This section looks for the pressure at which B2PN (C2/m) has a density of 2.347 g/cm³. A deviation of 0.005 g/cm³ is allowed. The calculations use PBE+D3(BJ) in VASP. We were limited to runs at 0, 0.5, 1 and 1.5 GPa.

The first calculation is at 0 GPa. The result is 2.305 g/cm³.

So far the result is too low. Since pressure raises the density, the next setting should be 0.5 GPa. The run with 0.5 GPa gives 2.344 g/cm³. This value is close enough to 2.347 g/cm³. No further runs are needed.